We want the biaxial strain in the (001) plane at which GaIn3N4 (Pm) has a density of 6.660 g/cm³, with a tolerance of 0.008 g/cm³. Each run is a CHGNet 0.3.0+D3(BJ) calculation in the chgnet package. Only the following settings can be used in a run: -1.5, -0.75, 0, +0.75 and +1.5 %.

We start at −1.5 %. The result is 6.803 g/cm³. The next run uses 0 % and gives 6.723 g/cm³. This choice follows from two facts: the value so far is too high, and stretching a crystal usually lowers its density. The linear estimate from the last two runs is about +1.18 %. At +1.5 %, the nearest available setting, the result is 6.644 g/cm³. Since the target falls between the values at 0 % and +1.5 %, we try +0.75 %, between these two settings. The result is 6.684 g/cm³. Here the search stops without success. The closest result is 6.644 g/cm³, from +1.5 %. It is one of two neighbouring settings, +0.75 % and +1.5 %, whose results lie on either side of the target of 6.660 g/cm³. Neither is within the tolerance. A straight line between these two results meets the target at about +1.20 %.